**Tuning the density of GeO2 (rutile) by biaxial strain in the (001) plane**

At which biaxial strain in the (001) plane does the density of GeO2 (rutile) equal 6.06 g/cm³, within 0.02 g/cm³? PBEsol calculations in VASP 6.6.1 are used to answer this. Runs are available at -2, -1, 0, +1 and +2 % and at no intermediate or further settings.

The run at 0 % is the first and gives 6.14 g/cm³. The result so far is too high. Since stretching a crystal usually lowers its density, the next run used +1 %, which gave 6.06 g/cm³. The result is within the tolerance, which ends the search. In total, two runs were needed.